We want to find the biaxial strain in the (111) plane at which CuPd (CsCl type) has a Fermi velocity of 3.07 ×10⁵ m/s, within 0.01 ×10⁵ m/s. The runs are done with PBEsol, using FLEUR. The crystal structures were relaxed beforehand with r2SCAN. It is worth stating the constraint explicitly: the only settings available for runs are -1.5, -1, -0.5 and 0 %.

The first calculation is done at 0 %. It gives 3.05 ×10⁵ m/s.

The first run used a setting at one end of the available range, and its value came out too low. Only settings on one side remain, so the next run uses -0.5 %. It gives 3.07 ×10⁵ m/s.

That meets the tolerance, and we can stop after two runs.